The aim here is to find the strain along [1-100] under uniaxial stress at which TiSn3SeS7 (P3m1) has a mean nearest-neighbour distance of 2.524 Å to within 0.001 Å. We address this with PBE+D3(BJ) in VASP. Runs are available at -2.4, -1.6, -0.8 and 0 % and at no other settings.

Beginning at 0 %, we find 2.550 Å. The value so far is too high. Since stretching a crystal usually moves its atoms apart, the next run moved to -1.6 %, which gave 2.531 Å. A straight line through the last two runs reaches the target at about -2.19 %. The nearest available setting is -2.4 %, which gives 2.524 Å. This is within the tolerance of the target value, so the search ends here after three runs.